This section finds the biaxial strain in the (110) plane that gives AlP (zinc blende) a volume per atom of 19.90 Å³, within 0.03 Å³. All runs used LDA as implemented in SIESTA. Only -1, -0.5, 0, +0.5 and +1 % are available as settings for the runs.

Starting at +1 %, we obtain 20.46 Å³. It is known that stretching a crystal usually gives it more volume. The result so far was too high, so the next setting was +0.5 %. This gave 20.32 Å³. From a straight line through the last two results, the target lies at about −1.00 %. At −1 %, the closest setting, the value is 19.91 Å³. With 19.91 Å³ at −1 %, the target is met after three runs.